A prescribed maximum zone-centre vibration frequency for TaCu3Te2S2 (Cmm2) and the share of Cu replaced by Ag required to reach it

The following question is considered: at which share of Cu replaced by Ag is a maximum zone-centre vibration frequency of 380.2 cm⁻¹ obtained for TaCu3Te2S2 (Cmm2), within 0.6 cm⁻¹? It is answered by calculations with PET-OMat-S in UPET 0.3.1. The settings open to calculation are restricted to 0, 33.3, 66.7 and 100 %.

The starting point is 66.7 %, for which 386.7 cm⁻¹ is found. This value is too high. Since a single run does not show in which direction to proceed, a second run is made at 100 %. It gives 380.0 cm⁻¹. The deviation from the target of 380.2 cm⁻¹ is within the tolerance, so the search stops here, after two runs in all. By interpolation between the calculated points, exactly 380.2 cm⁻¹ would be obtained at about 99.0 %.